## Which of the crystals of space group Pmn2_1 has the wanted density of states near the Fermi level

Which of 11 crystals of space group Pmn2_1 has a density of states near the Fermi level of 0.363 states/eV per atom, within 0.020 states/eV per atom? To find out, I calculated the density of states near the Fermi level for one candidate at a time. I used LDA in FLEUR. These calculations start from structures that had already been relaxed with PBEsol.

For all candidates, the mean atomic mass is already available. The following table lists it.

| candidate | mean atomic mass (u) |
|---|---|
| TiPdGe2 | 74.89 |
| CrCS | 32.02 |
| MnCoB2 | 33.87 |
| NiPtGe2 | 99.76 |
| TiIrGe2 | 96.34 |
| CuAg2Sn | 99.50 |
| NiPdGe2 | 77.59 |
| ZrNiSi2 | 51.52 |
| TiAl2Pt | 74.23 |
| Cu2AgSn | 88.42 |
| TiAl2Ni | 40.13 |

Earlier results for crystals of space group Pmn2_1 show a trend. Those with a higher mean atomic mass mostly have a lower density of states near the Fermi level. We use this to guide the choice. The first candidate is Cu2AgSn. Its density of states near the Fermi level comes out as 0.288 states/eV per atom. This result is too low. So the next candidate should have a lower mean atomic mass. I chose NiPdGe2, with a mean atomic mass of 77.59 u. It gives 0.271 states/eV per atom. For NiPdGe2, the value went further from the target. This does not fit the rule of thumb. The mean atomic mass alone does not decide the result. I continued the search. Since the value is too low, the search moves to a lower mean atomic mass. The next candidate is TiAl2Pt, with 74.23 u. It gives 0.674 states/eV per atom. This result is too high. So the next candidate should have a higher mean atomic mass. I chose TiPdGe2, with a mean atomic mass of 74.89 u. It gives 0.355 states/eV per atom. The target of 0.363 states/eV per atom is met within the tolerance. The search over crystals took four runs.